I sought the strain along [100] under uniaxial stress at which the density of Si2N2O (Cmc2_1) comes to 2.87 g/cm³ with a tolerance of 0.01 g/cm³, running PET-MAD-S 1.6+D3(BJ) calculations in UPET 0.3.1 at several settings. Calculations are available only at the following settings: -2.4, -1.2, 0, +1.2 and +2.4 %.

At 0 %, the starting point, the result is 2.83 g/cm³. The value so far is too low. Since stretching a crystal usually lowers its density, I move to -1.2 %, which gives 2.85 g/cm³. Drawing a straight line through the two most recent points, I expect the target at about -2.4 %. The nearest setting I can use is -2.4 %, giving 2.87 g/cm³. This meets the target of 2.87 g/cm³ within the tolerance, which concludes the search.